The aim is to find the share of Zr replaced by Ta at which ZrC (rock salt) has a Young's modulus of 457.87 GPa, to within 7.00 GPa. The runs use PBEsol in VASP. The settings available for the runs are 0, 25, 50 and 75 %, and no others.

Run one is at 0 %. It gives 412.63 GPa.

The value from the first run, made at the extreme setting, is too low. With only one direction left, we take 25 % next. The result is 460.59 GPa. That result is close enough to the target of 457.87 GPa, and we stop after two runs.